At which pressure does the density of states near the Fermi level of V (bcc) equal 1.669 states/eV per atom, within 0.006 states/eV per atom? revPBE calculations in Elk are used to answer this. All structures used here had previously been relaxed with PBEsol. Runs are available at 0, 4, 8, 12 and 16 GPa and at no intermediate or further settings.

Starting at 0 GPa, the calculated value is 1.710 states/eV per atom.
With the first run at the edge of the range giving too high a value, the search could only move in one direction. 4 GPa was therefore used next and gave 1.673 states/eV per atom.
Since this is close enough to 1.669 states/eV per atom, the search is complete.